## Bulk modulus target across crystals that contain germanium

Target: bulk modulus of 190.54 GPa, tolerance 6.00 GPa, among 11 crystals that contain germanium. Bulk modulus is computed per candidate, using r2SCAN in the unnamed plane-wave code.

For each candidate, volume per atom is already known from earlier calculations:

| candidate | volume per atom (Å³) |
|---|---|
| ZnGe2O5 (Cmcm) | 10.7 |
| Ge11Sn (P3m1) | 23.8 |
| WMoSiGe3 (Amm2) | 14.6 |
| In2SiGeO7 (Cm) | 12.5 |
| Hf2GeSnO8 (Immm) | 11.6 |
| BaSrCu2Ge6 (Amm2) | 20.6 |
| Ge3C (P-4m2) | 16.9 |
| GeSnSeS3 (C2/m) | 22.6 |
| W2SiGe3 (Amm2) | 14.6 |
| Ti3GeO8 (C2/m) | 10.1 |
| Mn2SiGe (P2_1) | 12.6 |

Earlier results on crystals that contain germanium show a trend: where volume per atom is larger, bulk modulus is mostly lower. Candidates are chosen with this in mind. First candidate: ZnGe2O5. Bulk modulus: 198.72 GPa. This is too high, so a crystal with a larger volume per atom comes next: Hf2GeSnO8, whose volume per atom is 11.6 Å³. It gives 223.46 GPa. Hf2GeSnO8 goes the wrong way. Volume per atom alone does not decide the outcome. Result too high. Next candidate WMoSiGe3, volume per atom 14.6 Å³, larger than before. Result 193.03 GPa. Match found after three runs: this is the crystal that was sought.